We searched 14 crystals of space group R-3m for one with a minimum direct gap of 0.57 eV, within 0.10 eV, computing the minimum direct gap of each candidate in turn with LDA in VASP. Each structure was first relaxed with r2SCAN, and these calculations started from the result.

The candidates and their known mean atomic mass are as follows.

```
candidate  mean atomic mass (u)
CdCN2                     38.11
K4CdP2                    47.25
Pb2SeS                   131.36
MgSiN2                    20.10
LiAgCl2                   46.43
Sc4GaN5                   31.96
HgPb3Se4                 142.26
YCuO2                     46.11
KBiS2                     78.05
BaMgC2O6                  28.17
AlAgO2                    41.71
GaCuO2                    41.32
YAuO2                     79.47
GaIn4N5                   59.90
```

Earlier results for crystals of space group R-3m show that those with a higher mean atomic mass mostly have a smaller minimum direct gap, which guides the choice among these candidates.

The search began with Sc4GaN5, with a result of 1.22 eV. Too high, so a higher mean atomic mass was needed next. K4CdP2, with a mean atomic mass of 47.25 u, yields 0.80 eV. A linear estimate from the last two results points to a mean atomic mass of about 55.62 u. Among those left, GaIn4N5 (59.90 u) is closest, with a result of 0.34 eV. Taken together, the results so far and the rule guiding the search place the wanted crystal at a mean atomic mass between 47.25 u and 59.90 u, but none of the remaining untried candidates falls in that range. The closest result was that of GaIn4N5, at 0.34 eV, so the search ends here after three runs without a match.